Exercise: which of 10 crystals that contain aluminium has a band gap of 3.645 eV, within 0.100 eV? The band gap is calculated with HSE06@PBE in GPAW, one candidate at a time. A separate method, r2SCAN, was used to relax the structures first.

Known beforehand is the mean atomic mass of every candidate:

```
candidate           mean atomic mass (u)
AlGaBAs3 (P3m1)                    55.38
AlGaCdS4 (I-4)                     48.19
HfAl2O5 (Cmcm)                     39.06
AlGaAsP (P3m1)                     50.65
Al4Br7 (R-3m)                      60.66
AlCdS2Cl (P2/m)                    47.79
Mg3Al2N4 (C2/c)                    20.32
AlAs (wurtzite)                    50.95
BaZrAl2O6 (P4/mmm)                 37.85
Li3AlGa2Se3S3 (Cm)                 43.36
```

Guide: in earlier results for crystals that contain aluminium, the band gap is mostly smaller where the mean atomic mass is higher. Calculating AlCdS2Cl first yields a band gap of 2.218 eV. Since the value is too low, BaZrAl2O6 follows, its mean atomic mass being lower at 37.85 u. It yields 3.586 eV. This is the crystal sought, found after two runs.